## Matching a wanted volume per atom across crystals of three elements

Which of 8 crystals of three elements has a volume per atom of 9.7 Å³, within 0.6 Å³? The volume per atom is calculated with PET-MAD-S 1.6 in UPET, one candidate at a time. The following table gives the known mean atomic mass for every candidate.

| candidate | mean atomic mass (u) |
|---|---|
| CaCdSn2 (Amm2) | 97.5 |
| Ga5As3P2 (Imm2) | 63.5 |
| Al3InN4 (Pm-3m) | 31.5 |
| Ga2PN (P4/mmm) | 46.1 |
| Ta3MoC4 (Pmmm) | 85.9 |
| Ti7C3N4 (I4mm) | 30.5 |
| InTlS2 (R-3m) | 95.8 |
| SrZn2Si2 (Imm2) | 54.9 |

Among crystals of three elements, a higher mean atomic mass mostly goes with a larger volume per atom, as earlier results show. The search uses this to pick candidates.

For the first candidate, Ta3MoC4, the result is 10.9 Å³. The value exceeds the target. A crystal with a lower mean atomic mass is next, Ga5As3P2 with 63.5 u, and it gives 21.7 Å³. The step to Ga5As3P2 went the wrong way, contrary to the rule of thumb. The mean atomic mass is only part of the picture. Since the result exceeds the target, the next candidate should have a lower mean atomic mass. This is Ti7C3N4 (30.5 u), which gives 9.8 Å³. That meets the tolerance. The search ends here after three runs.